**Adjusting thickness of a film with (10-10) faces in ZnO (wurtzite) until the band gap matches the target**

Target for ZnO (wurtzite): a band gap of 1.59 eV, within 0.03 eV. I change the thickness of a film with (10-10) faces and calculate each setting with PBEsol in SIESTA. Runs are possible at 5.7, 8.5, 11.4 and 14.2 Å and at no other setting.

At 14.2 Å the result is 1.01 eV. My starting point was already at the end of the range, and the result there was too low. That leaves only one direction to go, so the next run was 11.4 Å, which gave 1.11 eV.

The last step went the right way but not far enough, so I went further, to 8.5 Å. It gives 1.25 eV. Closer, but not there yet. Going further in the same direction, 5.7 Å gives 1.57 eV. That matches 1.59 eV within tolerance. Done.

I list every run so far below, in the order in which it was made.

| thickness (Å) | band gap (eV) |
|---|---|
| 14.2 | 1.01 |
| 11.4 | 1.11 |
| 8.5 | 1.25 |
| 5.7 | 1.57 |